For Ta (bcc), the aim is a mean nearest-neighbour distance of 2.8328 Å, within 0.0020 Å. The pressure is varied, and each setting is calculated with PBEsol in ABINIT 10.8.3. No settings other than 0, 2, 4, 6 and 8 GPa can be run.

At 4 GPa, the first calculation gives 2.8248 Å.

Because pressure usually brings the atoms closer together, the search can respond to a value that is too low in a definite way. It continues with 2 GPa. That run gives 2.8337 Å.

With this value the target is reached within the tolerance. The search is complete.

Interpolation between the calculated points gives about 2.20 GPa for a value of exactly 2.8328 Å.